We seek, among 11 crystals of space group I4/mmm, one whose transverse speed of sound is 2.43 km/s within 0.09 km/s, calculating the transverse speed of sound of one candidate at a time with SevenNet-0 in SevenNet.

Mean nearest-neighbour distance of the candidates, from earlier calculations:

```
candidate   mean nearest-neighbour distance (Å)
Ni2PdPt                                  2.6278
Mg6CdO7                                  2.1033
Mg6HgO7                                  2.0966
Ca2Eu2As2O                               2.6480
Mg6ZnO7                                  2.1236
Cd4Ag5                                   2.9316
Ba3Ru2O7                                 2.2282
Mg5SeS4                                  2.5907
SrCaCo2O4                                2.1291
V3Cu2                                    2.5527
Zr3Hf2N5                                 2.2629
```

Among crystals of space group I4/mmm, a larger mean nearest-neighbour distance has mostly gone with a lower transverse speed of sound in earlier results. The choice of candidate follows this trend.

1. First, Mg6ZnO7. Result: 4.65 km/s.
2. Since the last result is too high, the next candidate has a larger mean nearest-neighbour distance: Ca2Eu2As2O, at 2.6480 Å, giving 2.05 km/s.
3. The last two results, joined by a straight line, place the target near a mean nearest-neighbour distance of 2.5714 Å. V3Cu2, with 2.5527 Å, comes nearest and gives 2.49 km/s.

This crystal is the one sought, and the search ends.